The question is at which strain along [100] under uniaxial stress the mean nearest-neighbour distance of Zn6TeS5 (Cm) reaches 2.3657 Å, within 0.0008 Å. We answer it with Stillinger-Weber calculations in LAMMPS 22 Jul 2025. Any run has to use one of -2, -1, 0, +1 and +2 %. Settings in between are not available.

Run one, at +1 %: 2.3765 Å. The value so far is too high. Since stretching a crystal usually moves its atoms apart, the next setting to try is 0 %, and it gives 2.3727 Å. Fit a straight line to the last two results and the target lands at roughly -1.8 %. At -2 %, the nearest setting, we get 2.3652 Å. That lands within the tolerance around the target 2.3657 Å, and we stop.